The question here is at which pressure the volume per atom of BaNaTiBiO6 (F-43m) reaches 13.8 Å³, within 0.1 Å³. We answer it with CHGNet 0.3.0 calculations in the chgnet package. Only a fixed set of settings is available for runs, namely 0, 3, 6 and 12 GPa.

We start at 12 GPa and get 12.8 Å³. Given that pressure lowers the volume per atom, and with the last value too low, the search moves on to 3 GPa. That run gives 13.5 Å³.

Drawing a straight line through the last two results puts the target near -0.9 GPa. We run the closest setting, 0 GPa, and get 13.8 Å³. With that, the result is inside the tolerance and no further runs are needed.